Calculations with vdW-DF-cx in SIESTA were used to locate the pressure at which the minimum direct gap of MgZnO2 (P3m1) came to 1.95 eV, within 0.01 eV. Only the settings 0, 1.5, 3 and 6 GPa were available for the calculations.

The starting point was 1.5 GPa, with a result of 1.87 eV. The first value was too low. To find the direction of change, a run at 3 GPa was added, yielding 1.90 eV. Drawing a straight line through the last two points gave an estimate of about 5.5 GPa. The nearest available setting was 6 GPa, which gave 1.95 eV. The target of 1.95 eV was thus met within the tolerance, and no further runs were made.

Each run reported above appears in the table below, listed in the order in which it was made.

| pressure (GPa) | minimum direct gap (eV) |
|---|---|
| 1.5 | 1.87 |
| 3 | 1.90 |
| 6 | 1.95 |